# Locating a wanted surface energy among films with (100) faces that contain oxygen

Which of the 11 films with (100) faces that contain oxygen reaches a surface energy of 0.399 J/m², within 0.020 J/m², follows from calculations with PBE in Quantum ESPRESSO, run for one candidate at a time. Earlier calculations give the mean nearest-neighbour distance of each candidate, as the following table lists.

| candidate | crystal structure | film | mean nearest-neighbour distance (Å) |
|---|---|---|---|
| AlGaO3(100) | C2/m | 5.2 Å | 1.8535 |
| MgO(100) | P4_2/mnm | 11.1 Å | 1.9240 |
| BaSrZr2O6(100) | I-42m | 11.8 Å | 2.1549 |
| MnO2(100) | rutile | 4.5 Å | 1.8203 |
| CdSiO3(100) | C2/m | 20.2 Å | 1.7604 |
| BaSn2PbO6(100) | I-42m | 8.8 Å | 2.1541 |
| TaVO5(100) | Pmn2_1 | 5.6 Å | 1.7632 |
| HfTiO4(100) | Pmn2_1 | 3.9 Å | 1.8441 |
| HfO2(100) | P4_2/nmc | 7.2 Å | 2.0234 |
| SnO2(100) | rutile | 7.3 Å | 2.0485 |
| LuYV2O8(100) | I-4m2 | 7.1 Å | 1.7945 |

The search relies on a trend from earlier results for films with (100) faces that contain oxygen: where the mean nearest-neighbour distance is larger, the surface energy is mostly higher as well.

1. The search starts with BaSrZr2O6(100), whose surface energy comes out at 1.009 J/m².
2. The value is too high, so LuYV2O8(100), with a smaller mean nearest-neighbour distance of 1.7945 Å, comes next and gives 0.496 J/m².
3. Too high. A candidate with a smaller mean nearest-neighbour distance follows, namely CdSiO3(100) at 1.7604 Å, and yields 0.085 J/m².
4. By a linear estimate, the target corresponds to a mean nearest-neighbour distance of about 1.7865 Å. Of the candidates left, TaVO5(100) with 1.7632 Å comes closest and returns 0.488 J/m².

After four runs, the search stops with no crystal found. The results and the guiding rule give the wanted crystal a mean nearest-neighbour distance between 1.7604 Å and 1.7632 Å, yet none of the untried candidates lies there. TaVO5(100) comes closest, with 0.488 J/m².